Which of these 14 crystals that contain molybdenum has a formation energy of −1.7380 eV/atom, give or take 0.0400 eV/atom? We go through them one by one, computing the formation energy with r2SCAN+rVV10 in VASP.

Earlier calculations provide the mean nearest-neighbour distance for all of the candidates, collected in this table:

```
candidate   structure  mean nearest-neighbour distance (Å)
Mo2Si3Ge         Amm2                                 2.60
CdMoTeO6      P-42_1m                                 1.86
Mo3SnSe8        P-6m2                                 2.58
TaW2MoSe8        Pmm2                                 2.54
Mo3Sn           Pm-3n                                 2.62
WMo            P4/mmm                                 2.65
NbVMo2         P4/mmm                                 2.72
MoSnS4           P2/m                                 2.44
NbMoSe3S         P3m1                                 2.52
TiMo3Se4S4       Pmm2                                 2.47
NbRuMo2        P4/mmm                                 2.73
NbMo2Si6         C222                                 2.54
W3MoTe4Se4         Pm                                 2.62
WMo3Te5Se3         Pm                                 2.61
```

Earlier results for crystals that contain molybdenum show that a larger mean nearest-neighbour distance mostly goes with a higher formation energy, and we use that to pick the next candidate.

First up is W3MoTe4Se4, which gives −0.3404 eV/atom.

The value lies above the target. A crystal with a smaller mean nearest-neighbour distance should help, so CdMoTeO6 (1.86 Å) is next, giving −1.7286 eV/atom.

That settles it: this crystal is the one we were looking for.